### Point defects in crystals that contain selenium screened for defect formation energy

Among 10 point defects in crystals that contain selenium, the target is a defect formation energy of 1.32 eV to within 0.10 eV. Calculations use LDA in CP2K and treat one candidate at a time. The table below lists the maximum shift of a host atom of every candidate, taken from earlier calculations.

```
candidate,crystal structure,defect,max. shift of a host atom (Å)
Se,P3_121,"Cu interstitial, cell of 28 atoms",0.4
BiSb3Te4Se2,Cm,"Te vacancy (site 1 of 4), cell of 29 atoms",0.3
Cd4Te3Se,R3m,"Cd vacancy (site 1 of 2), −3% biaxial strain in the (111) plane, cell of 31 atoms",0.4
TiMoTe2Se2,P-6m2,"Te vacancy, cell of 23 atoms",0.6
SnSeS,I4_1md,"S vacancy, cell of 23 atoms",0.5
Mo4Te2Se5S,Pm,"Se-on-Te antisite (site 2 of 2), cell of 24 atoms",0.0
ZrMoTe2Se2,Pm,"Se-on-Te antisite (3-fold site), cell of 24 atoms",0.1
In2Cu2SeS3,C2,"Se-on-S antisite (site 2 of 2), cell of 32 atoms",0.2
MoTeSe,P-6m2,"Se-on-Te antisite, cell of 24 atoms",0.0
Cd2TeSe,C222,"Te-on-Se antisite (site 2 of 2), cell of 24 atoms",0.1
```

For point defects in crystals that contain selenium, earlier results indicate that the defect formation energy is mostly higher where the maximum shift of a host atom is larger. The choice of candidates follows this trend.

For the Se-on-Te antisite in MoTeSe, the first candidate, the defect formation energy comes out at -0.80 eV.

The result falls short of the target. Moving to a larger maximum shift of a host atom, we take the Cu interstitial in Se (0.4 Å), which gives 1.27 eV.

With this result the crystal in question is found, after two runs.